The task: find the pressure at which the lattice parameter c of Cd (hcp) comes to 5.2906 Å, within 0.0060 Å. The runs use PBEsol in VASP 6.6.1. Each run must use one of the listed settings. These are 0, 1, 2, 3 and 4 GPa.

Run one is at 1 GPa. It yields 5.2547 Å.

Here the result is too low. It is known that pressure usually shortens the lattice parameters. Following this, we try 0 GPa. It yields 5.2874 Å.

The result matches 5.2906 Å within the tolerance. We stop here.